# Screening of crystals that contain indium by minimum direct gap

One candidate at a time, HSE03 calculations in VASP 6.6.1 are used to find which of 13 crystals that contain indium reaches a minimum direct gap of 1.91 eV, to within 0.09 eV. The crystal structures had been relaxed beforehand with PBEsol. For every candidate the mean atomic mass is known beforehand. It is given below.

```
candidate	structure	mean atomic mass (u)
YScInN3	Imm2	48.45
YSc4InN6	P4mm	38.97
Ga2InP3	I-4m2	57.86
In4Sb3P	P-4m2	106.94
Al2In3P5	I-4m2	55.33
InAlN2	P-4m2	42.45
YSc2In3N6	C2/m	50.61
InBN2	P3m1	38.41
AlIn3N4	R-3m	53.43
Ga2InSb3	I-4m2	103.26
In2CS	P3m1	68.43
GaIn2AsP2	P3m1	72.71
Ga2InAs3	I-4m2	79.84
```

For crystals that contain indium, a higher mean atomic mass has mostly been found together with a smaller minimum direct gap in earlier results. The next candidate was selected on this basis. For YScInN3, taken first, the minimum direct gap is found to be 2.48 eV. To bring the value down, Ga2InP3 is calculated (mean atomic mass 57.86 u, higher): 1.95 eV. The crystal sought is therefore this one. No further candidates were examined.